Crystals that contain tin: screening by formation energy

Among 12 crystals that contain tin, one is sought whose formation energy equals −0.18 eV/atom to within 0.03 eV/atom. Candidates are calculated in turn with PET-OMat-S, using UPET. Previous calculations have established the mean nearest-neighbour distance of all candidates. The values are collected in the table that follows.

```
candidate              mean nearest-neighbour distance (Å)
CdSnSb2 (P3m1)                                      2.8453
LaPtSn (half-Heusler)                               2.9847
Mn3SnC (Pm-3m)                                      2.1084
MgSnSe3 (R-3)                                       2.6944
Ag2PdSn (Pmn2_1)                                    2.8849
ZrFe2Sn (Heusler)                                   2.7018
Ge2Sn2TeS3 (Pmmm)                                   2.8455
Ge5SnN8 (R-3m)                                      1.9641
NiCu5Sn2 (Amm2)                                     2.6059
NiCu2Sn (Pmmn)                                      2.6074
CoNiAu2Sn4 (P2/m)                                   2.6416
KLaSn2Se6 (P4/mmm)                                  2.8859
```

Within crystals that contain tin, earlier calculations show that a lower formation energy mostly accompanies a larger mean nearest-neighbour distance. Candidates are chosen with this in mind. LaPtSn is calculated first and gives −0.94 eV/atom. Since the value is too low, Mn3SnC is calculated next, its mean nearest-neighbour distance (2.1084 Å) being smaller. The result is −0.08 eV/atom. A larger mean nearest-neighbour distance is called for, as the last value was too high. For NiCu2Sn, with a mean nearest-neighbour distance of 2.6074 Å, the calculation gives −0.06 eV/atom. Against the expected tendency, NiCu2Sn lies further from the target. Evidently the mean nearest-neighbour distance does not determine the result alone. The search proceeds. Since the value is too high, ZrFe2Sn is calculated next, its mean nearest-neighbour distance (2.7018 Å) being larger. The result is −0.22 eV/atom. On a linear estimate from the two most recent results, the target corresponds to a mean nearest-neighbour distance near 2.6782 Å. The closest remaining candidate is MgSnSe3, at 2.6944 Å. Its result is −0.63 eV/atom. This runs counter to the guiding tendency: MgSnSe3 is further from the target than before. The mean nearest-neighbour distance accounts for the result only in part, and the search continues. A smaller mean nearest-neighbour distance is called for, as the last value was too low. For CoNiAu2Sn4, with a mean nearest-neighbour distance of 2.6416 Å, the calculation gives −0.19 eV/atom. The calculation for CoNiAu2Sn4 gives −0.19 eV/atom, which satisfies the target of −0.18 eV/atom. In all, six runs were made.